**Search for the biaxial strain in the (11-20) plane that sets the mean nearest-neighbour distance of SiO2 (P6_222)**

This section searches for the biaxial strain in the (11-20) plane that gives SiO2 (P6_222) a mean nearest-neighbour distance of 1.594 Å, with a tolerance of 0.001 Å. All runs use BKS, as implemented in LAMMPS 22 Jul 2025. The available settings are limited to -3, -1.5, 0 and +1.5 %.

At 0 %, the first run yields 1.600 Å. Given that stretching a crystal usually moves its atoms apart and that the present value is too high, the next run uses -3 %. Its result is 1.588 Å. A straight line through the last two runs reaches the target at about -1.5 %. The nearest available setting is -1.5 %, which gives 1.594 Å. The result lies within the tolerance, so the search stops here.